At what biaxial strain in the (110) plane does the band gap of GaCuS2 (I-42d) reach 1.161 eV, within 0.008 eV? Calculations with LDA in SIESTA are used to answer this. Calculations are available at the following settings only: -3.6, -2.4, -1.2 and 0 %.

The initial run is made at 0 % and gives 1.087 eV. The search began at the end of the range. That first value was too low. So the remaining settings all lie on one side. Next comes -1.2 %, which gives 1.155 eV. That result lies within the tolerance, and the search is complete.